Exercise: at which strain along [100] under uniaxial stress does the uniaxial stress of BaSrAl8 (Cmmm) reach 0.194 GPa, within 0.040 GPa? We answer this with calculations using SevenNet-0 in SevenNet. Only the following settings can be computed: -1.6, -0.8, +0.8 and +1.6 %.

First, a run at −1.6 %. This gives −0.420 GPa.

The value so far is too low. We know that more stretching needs more tensile stress. So the next setting is +0.8 %, on the side this points to. It gives 0.207 GPa.

This is within the tolerance, so the search ends.

If we interpolate between the runs, the value 0.194 GPa lies at about +0.750 %.